Which of the crystals that contain palladium reaches a target elastic constant C12

Among 11 crystals that contain palladium, we look for one with an elastic constant C12 of 139.7 GPa, within 3.0 GPa, calculating each candidate separately with r2SCAN+rVV10 in VASP.

The table lists the mean nearest-neighbour distance of each candidate, taken from earlier calculations.

```
candidate   structure  mean nearest-neighbour distance (Å)
Au3Pd           P-6m2                               2.8399
Ag3Pd           P-6m2                               2.8288
HgPd3      Cu3Au type                               2.8295
CuPd        CsCl type                               2.5743
ScPd3      Cu3Au type                               2.8044
PdBi2          I4/mmm                               2.9649
Hf2Pd          I4/mmm                               2.8608
Zr2Pd          I4/mmm                               2.8924
CuAgPdSn        F-43m                               2.7515
Al2AuPd       Heusler                               2.6855
InCuAgPd        F-43m                               2.7418
```

Among crystals that contain palladium, a larger mean nearest-neighbour distance mostly goes with a lower elastic constant C12, according to earlier results. The search uses this to choose the next candidate.

The first candidate is PdBi2, and its elastic constant C12 comes out as 59.8 GPa. To bring the value up, the search moves to a smaller mean nearest-neighbour distance. With 2.7418 Å, InCuAgPd is chosen, and it gives 136.7 GPa. With this result, the search has found its crystal after two runs.